It is asked at which biaxial strain in the (0001) plane the minimum direct gap of GaAlP2 (R3m) reaches 2.76 eV, within 0.05 eV. The question is answered by calculations with G0W0@PBE in VASP. Relaxation of the crystal structures had been carried out with PBEsol before the present calculations were made. The settings open to calculation are restricted to 0, +1.2, +2.4 and +3.6 %.

The first run, at +1.2 %, gives 2.46 eV. The result lies below the target, and one run does not indicate the direction of change. A second run is therefore made at +2.4 %, giving 2.15 eV. If the last two runs are joined by a straight line, the target is reached at about 0.0 %. The nearest setting that can be used is 0 %, where the value is 2.79 eV. This value lies within the tolerance of the target, so the search is concluded after three runs.